A worked example: setting the mean nearest-neighbour distance of Ni2Ge (P6_3/mmc) through the biaxial strain in the (0001) plane

This section shows how the biaxial strain in the (0001) plane needed for a mean nearest-neighbour distance of 2.3573 Å in Ni2Ge (P6_3/mmc) can be found by calculation. We accept a deviation of 0.0020 Å and use WC in SIESTA. The available settings are limited to -2, -1, 0, +1 and +2 %, and the answer must be sought among these.

The first run, at 0 %, gives 2.3736 Å. The value so far is too high. We know that stretching a crystal usually moves its atoms apart, so the next setting to try is -1 %. It gives 2.3648 Å.

If we draw a straight line through the last two runs, it meets the target at roughly -1.9 %. We therefore take the nearest available setting, -2 %, and obtain 2.3560 Å. The result meets the target of 2.3573 Å within the tolerance, and no further runs are needed.

Each run mentioned in this section appears in the table below, in chronological order.

| strain (%) | mean nearest-neighbour distance (Å) |
|---|---|
| 0 | 2.3736 |
| -1 | 2.3648 |
| -2 | 2.3560 |